# Effective hole mass among crystals of four elements

We seek, among 10 crystals of four elements, a crystal whose effective hole mass is 0.760 mₑ to within 0.030 mₑ. Each candidate is calculated in turn using r2SCAN in VASP. Structural relaxation was carried out separately, with PBEsol, prior to these calculations.

Earlier calculations give the following values of minimum direct gap for the candidates.

| candidate | structure | minimum direct gap (eV) |
|---|---|---|
| GaIn2BN4 | Pm | 1.08 |
| AlB3P2N2 | P3m1 | 1.18 |
| AlIn2AsP2 | I-4m2 | 1.42 |
| Sc2GaInN4 | R-3m | 2.72 |
| Hf3TeSe4S | Cm | 1.37 |
| La2ZrZnO6 | R-3 | 4.32 |
| Zr2HfTiO8 | R-3m | 2.44 |
| ZrSnPb2O6 | Pmm2 | 3.03 |
| Hg4Te2SeS | Cm | 1.44 |
| CsYCdSe3 | Cmcm | 2.73 |

Earlier results for crystals of four elements show that those with a larger minimum direct gap mostly have a larger effective hole mass. This guides the choice of the next candidate.

For GaIn2BN4, the first candidate, the calculation gives 0.330 mₑ. The result is below target, so a larger minimum direct gap is called for. Zr2HfTiO8 has 2.44 eV and comes out at 0.744 mₑ. This crystal is the one sought, and the search ends.